Goal: find the biaxial strain in the (0001) plane at which AlBN2 (R3m) has an in-plane stress of 10.45 GPa (±1.00 GPa). All runs used PET-OMat-S in UPET. Runs are only available at -2, -1, +1 and +2 %.

I started at −2 % and got −12.50 GPa. Since more stretching needs more tensile stress and the value so far is too low, −1 % is the next setting to try. It gives −6.04 GPa. A straight line through the last two runs reaches the target at about +1.6 %. The nearest available setting is +2 %, which gives 9.93 GPa. That is close enough, so the search stops after three runs.